At which number of layers does the band gap of MoSe2 (P6_3/mmc) reach 1.090 eV, within 0.040 eV? We answer this with LDA calculations in SIESTA 5.4.2. These calculations start from structures relaxed with PBE+D3(BJ). Only the settings 1, 2, 3 and 5 layers are admissible for the calculations.

Starting from 3 layers, the calculation gives 0.938 eV. With the result below the target and only one point available, a run at 5 layers tests the direction. It returns 0.827 eV.

Since the value moved away from the target, the search turns to 1 layer, which returns 1.575 eV. Between 1 layer and 3 layers the result crosses the target, so the run at 2 layers follows, giving 1.113 eV. The search is complete after four runs, since this value matches the target within the tolerance.